### Which value of the biaxial strain in the (100) plane gives NiPt2IrSi4 (Pm) the wanted mean nearest-neighbour distance

Using LDA in Quantum ESPRESSO, we searched for the biaxial strain in the (100) plane at which NiPt2IrSi4 (Pm) has a mean nearest-neighbour distance of 2.3694 Å, within 0.0020 Å. Only -3, -1.5, 0, +1.5 and +3 % are available as settings for the runs.

A first calculation at 0 % yields 2.3588 Å. It is known that stretching a crystal usually moves its atoms apart. The result so far was too low, so the next setting was +3 %. This gave 2.3809 Å. A straight line through the last two runs reaches the target at about +1.4 %. The nearest available setting is +1.5 %, which gives 2.3702 Å. The target was 2.3694 Å, and this result is within the tolerance. The search ended after three runs.